# Locating the pressure that yields a desired density for Ag2Se (Pn-3m)

We determine the pressure at which Ag2Se (Pn-3m) attains a density of 5.86 g/cm³ to within 0.01 g/cm³, using PBEsol+D3(BJ) in Quantum ESPRESSO. No setting other than 0, 0.5, 1 and 1.5 GPa can be sampled.

We start at 0 GPa and obtain 5.80 g/cm³. 1 GPa is chosen next because the value is too low and pressure raises the density. This run gives 5.92 g/cm³. From a straight line through the last two runs, the target lies near 0.50 GPa. Running at the nearest setting, 0.5 GPa, yields 5.86 g/cm³. The result is close enough to the target of 5.86 g/cm³, so no further runs are needed.